## Finding the right share of W replaced by Mo for the lattice parameter b of W2TeSe3 (single layer)

To find the share of W replaced by Mo at which W2TeSe3 (single layer) has a lattice parameter b of 5.8412 Å (within 0.0020 Å), I did a series of Stillinger-Weber runs with LAMMPS 22 Jul 2025. The set-up only allows runs at 0, 25, 50, 75 and 100 %, so I can't check any intermediate values.

At 0 %, the starting point, the result was 5.8102 Å.

The opening run took the setting at one limit of the range and fell short. Every remaining candidate therefore lay on one side, and 50 % came next, giving 5.8281 Å.

Fitting a straight line to the last two runs points to about 87 %. The run at 75 %, as close to that as the settings allow, gave 5.8408 Å.

That falls within the tolerance, so no further runs were needed.